For LiBiO3 (R-3c), the pressure is sought at which the lattice parameter c comes to 14.02 Å (within 0.02 Å). Calculations with r2SCAN in the unnamed code were used for this. Apart from 0, 2.5, 5 and 7.5 GPa, no settings are accessible to the runs.

Starting at 2.5 GPa, the result is 14.13 Å.

The value so far is too high. Since pressure usually shortens the lattice parameters, the next run uses 7.5 GPa, which gives 13.94 Å.

A straight line through the last two runs reaches the target at about 5.4 GPa. The nearest available setting is 5 GPa, which gives 14.03 Å.

This falls within the tolerance, so the search is complete after three runs.